# Volume per atom of CaPt5 (P6/mmm) as a function of biaxial strain in the (11-20) plane

The aim is to set the biaxial strain in the (11-20) plane so that CaPt5 (P6/mmm) reaches a volume per atom of 17.658 Å³, to within 0.040 Å³. Calculations with PBEsol in VASP 6.6.1 are used for this. Runs are only possible at -2, -1, 0, +1 and +2 %.

To begin, we take +1 %. This yields 18.023 Å³. The current value is too high. It is known that stretching a crystal usually gives it more volume. This points towards 0 %, which gives 17.815 Å³. On a straight line through the last two results, the target lies at about -0.8 %. At -1 %, the nearest available setting, we get 17.631 Å³. The result falls within the tolerance. No further runs are needed.